Among 14 crystals of space group R3m that contain sulfur, I looked for one with an elastic constant C44 of 39 GPa to within 1 GPa, running PET-OMAD-S+D3(BJ) in UPET on one candidate after the other.

The formation energy of each candidate is already known from earlier calculations:

```
candidate   formation energy (eV/atom)
Zn5Te2Se2S                       -0.50
Zn7Se3S4                         -0.75
Sb2TeSeS                         -0.20
Be3CdSe3S                        -0.70
Mo2TeSe2S                        -0.65
BiSbTe2S                         -0.28
Zn5TeS4                          -0.72
InAs3Se3S3                       -0.26
Mg5TeS4                          -1.32
Mg2Cd2TeS3                       -0.94
As2Te2S                          -0.06
BiSb3S6                          -0.40
Cd5Te2Se2S                       -0.41
Zn4CdS5                          -0.81
```

In earlier results for crystals of space group R3m that contain sulfur, the formation energy and the elastic constant C44 mostly rise together. A higher formation energy therefore points to a higher elastic constant C44, and that guides the choice.

For Mg5TeS4, the first candidate, the result is 13 GPa. Too low. The next candidate is Zn5Te2Se2S, whose formation energy is higher at -0.50 eV/atom, and it gives 22 GPa. To bring the value up, the next candidate has a higher formation energy: As2Te2S (-0.06 eV/atom). The result is 45 GPa. Drawing a straight line through the last two results gives a formation energy of roughly -0.17 eV/atom. The closest remaining match is Sb2TeSeS at -0.20 eV/atom, with a result of 41 GPa. To bring the value down, the next candidate has a lower formation energy: InAs3Se3S3 (-0.26 eV/atom). The result is 27 GPa. After five runs, the search ends without a match. Going by the results so far and the rule that guided the search, the crystal we want should have a formation energy between -0.26 eV/atom and -0.20 eV/atom, but none of the untried candidates falls in that window. The closest result was that of Sb2TeSeS, at 41 GPa.